Finding the biaxial strain in the (0001) plane that gives GeSb2S4 (R-3m) a chosen density

At what biaxial strain in the (0001) plane does the density of GeSb2S4 (R-3m) reach 4.512 g/cm³, within 0.004 g/cm³? Calculations with rVV10 in the unnamed plane-wave code answer this. Runs are possible only at -1, -0.5, 0, +0.5 and +1 %.

Start at -0.5 %. This gives 4.536 g/cm³. The result is too high, and stretching a crystal usually lowers its density. So +0.5 % is the next setting. It yields 4.494 g/cm³. The linear estimate from the last two runs is about +0.07 %. We take 0 %, the nearest available, and obtain 4.514 g/cm³. Close enough to the target of 4.512 g/cm³. The search ends after three runs.